Using rev-vdW-DF2 in VASP, we look for the pressure at which InB7N8 (Cmm2) reaches a volume per atom of 8.78 Å³, allowing a deviation of 0.09 Å³. It is worth keeping in mind that the runs are limited to a fixed set of settings, namely 0, 2, 4 and 8 GPa.

We start at 8 GPa and obtain 8.57 Å³. Our current result is too low. We know from physics that pressure lowers the volume per atom. This points to 2 GPa as the next setting, and the calculation gives 9.32 Å³.

The runs at 2 GPa and 8 GPa fall on either side of the target, so we try 4 GPa between them. This yields 9.01 Å³. The settings 4 GPa and 8 GPa are neighbours in the available range, and the target of 8.78 Å³ lies between their results, yet neither result falls within the tolerance. The closer of the two is 8 GPa, with 8.57 Å³. A straight line between the two results reaches the target at about 6.1 GPa.